Which of 11 zirconium vacancies has a defect formation energy of 16.329 eV, within 0.500 eV? We calculate the defect formation energy for one candidate at a time with PBE in GPAW. Earlier calculations give the outward shift of the neighbours of each candidate, as listed below.

```
candidate	crystal structure	defect	mean outward shift of neighbours (Å)
ZrC	rock salt	Zr vacancy, cell of 31 atoms	0.11
ZrN	rock salt	Zr vacancy, cell of 31 atoms	0.07
ZrMo2	cubic Laves	Zr vacancy, cell of 23 atoms	-0.01
Zr3GeO8	I-42m	Zr vacancy (8-fold site), cell of 23 atoms	0.18
BaZrO3	cubic perovskite	Zr vacancy, cell of 39 atoms	0.11
ZrHfGe2S2	P4mm	Zr vacancy, cell of 23 atoms	0.00
ZrOs	CsCl type	Zr vacancy, cell of 31 atoms	0.04
ZrSiO4	I4_1/a	Zr vacancy, cell of 23 atoms	0.15
Zr2Ag	I4/mmm	Zr vacancy, cell of 26 atoms	-0.05
Zr3CN2	I4/mmm	Zr vacancy (next to 4 C and 2 N), cell of 29 atoms	0.08
Zr2SiGeO8	Cmm2	Zr vacancy (site 2 of 2), cell of 23 atoms	0.12
```

Earlier results for zirconium vacancies show that those with a larger outward shift of the neighbours mostly have a higher defect formation energy, which helps guide the choice here.

The search opens with the Zr vacancy in ZrN, and its defect formation energy is 3.042 eV. Since the result is below the target, the next candidate should have a larger outward shift of the neighbours. We pick the Zr vacancy in Zr3GeO8 (0.18 Å), which gives 16.595 eV. This is the crystal we were looking for, so the search stops here.